**Finding the share of Pd replaced by Au at which Pd (fcc) reaches the wanted mean nearest-neighbour distance**

The task was to find, by calculation with PBE in the unnamed plane-wave code, the share of Pd replaced by Au at which Pd (fcc) has a mean nearest-neighbour distance of 2.939 Å within 0.008 Å. I should say that runs are possible at 0, 25, 50, 75 and 100 % and at nothing in between.

The first setting tried was 0 %, and it gave 2.787 Å. The first run was at one end of the available settings, and its result came out too low. That leaves only the settings on one side, so the next run used 50 %, which gives 2.860 Å. Since the last step helped but didn't go far enough, I continued to 75 %. The result was 2.900 Å. A linear estimate from the last two runs gives about 99 %. The next run was therefore at 100 %, the nearest available setting, with a result of 2.941 Å. That meets the target within the tolerance, so there was no need to go further. In all, the search used four runs.